## Selection of a crystal by electron affinity from films with (11-20) faces

This search looked for a crystal among 14 films with (11-20) faces whose electron affinity came to 4.392 eV within 0.060 eV, calculating each candidate in turn with PBEsol in VASP 6.6.1. Structural relaxation had been carried out earlier with a different method, LDA.

The band gap of each candidate was known from earlier calculations and is listed in the table below.

```
candidate           crystal structure             film  band gap (eV)
AlInSbAs(11-20)                  P3m1            6.4 Å           0.38
Ba2PCl(11-20)                    R-3m            4.6 Å           1.32
MgCdS2(11-20)                    P3m1            8.1 Å           2.58
Si3Ge(11-20)                     P3m1  7.7 Å, H-capped           1.57
AlGaInAs3(11-20)                 P3m1            8.1 Å           1.02
Si2Ge3Sn(11-20)                  P3m1  8.0 Å, H-capped           1.09
Zn3Cd2Se2S3(11-20)                R3m            7.9 Å           2.10
Hg2TeSe(11-20)                   P3m1            8.8 Å           0.79
AlB3As2P2(11-20)                  R3m            8.5 Å           0.32
Zn2AsBr(11-20)                    R3m           10.1 Å           0.79
Cd2TeSe(11-20)                   P3m1            8.8 Å           1.60
GaInN2(11-20)                    P3m1            5.0 Å           0.64
Al2SbAs(11-20)                    R3m           14.6 Å           0.41
ScInCdO4(11-20)                   R3m            8.5 Å           1.64
```

Earlier results for films with (11-20) faces had shown that those with a larger band gap mostly had a smaller electron affinity. This guided the choice of candidates. The first candidate, ScInCdO4(11-20), gave an electron affinity of 3.794 eV. The value lay below the target. AlGaInAs3(11-20), with a smaller band gap of 1.02 eV, was calculated next and gave 4.081 eV. A straight line through the last two results put the target at a band gap of about 0.35 eV. Of the remaining candidates, AlB3As2P2(11-20) (0.32 eV) came nearest and gave 4.801 eV. This was too high, so a crystal with a larger band gap came next: GaInN2(11-20), with 0.64 eV. It gave 4.633 eV. A result that high called for a larger band gap. The next candidate, Hg2TeSe(11-20), with a band gap of 0.79 eV, gave 4.365 eV. With this result, the crystal that had been sought was found after five runs.